I look for the strain along [001] under uniaxial stress that gives ScInN2 (P4/mmm) a maximum zone-centre phonon frequency without LO shift of 534 cm⁻¹, within 3 cm⁻¹. Method: PET-OMat-S+D3(BJ), run in UPET 0.3.1. I have no settings other than -1.5, -0.75, 0, +0.75 and +1.5 % to work with.

First run, at 0 %: 520 cm⁻¹. The result is too low. With only one point I do not know which way to move, so I run -1.5 %: 553 cm⁻¹. The last two points, joined by a straight line, put the target near -0.64 %. Closest available: -0.75 %. It gives 536 cm⁻¹. Done. -0.75 % gives 536 cm⁻¹, close enough to 534 cm⁻¹.